To find the biaxial strain in the (11-20) plane for which the electronic permittivity of Al2GaN3 (P3m1) is 4.947 (within 0.007), I ran a series of PBEsol calculations in VASP. Only -1, 0, +1 and +2 % can be used as settings.

The first run, at +1 %, gives 5.031.

The value is too high. Since one run alone does not indicate the direction, I tried +2 % next and obtained 5.088.

That moved the result away from the target, so the next run was on the other side, at -1 %. It yields 4.946.

That is close enough to the target of 4.947, and no further runs were needed.

An interpolation between the runs places exactly 4.947 at about -0.98 %.